# Dependence of the lattice parameter a of GaAlAs2 (P3m1) on pressure

Calculations with PBEsol in GPAW 26.7.0 are used to identify the pressure that brings the lattice parameter a of GaAlAs2 (P3m1) to 4.01 Å, within 0.01 Å. Only the settings 0, 2, 4 and 8 GPa are accessible to calculation.

At 2 GPa, the first run produces a value of 3.98 Å. It is known that pressure usually shortens the lattice parameters. As the value at this stage is too low, the search proceeds to 0 GPa, which gives 4.01 Å. This agrees with the target within the tolerance, so no further calculation is required.